For Ga2S3 (Cc), the share of Ga replaced by In is varied until the lattice parameter b comes to 6.5026 Å within 0.0200 Å. Method: PET-OMat-S+D3(BJ), program: UPET. Calculations can be carried out at 0, 25, 50 and 75 % and at no other settings.

A first run at 50 % gives 6.6444 Å. Above target. To learn the direction, 25 % is tried next: 6.5139 Å. This falls within the tolerance, so no further settings were tried.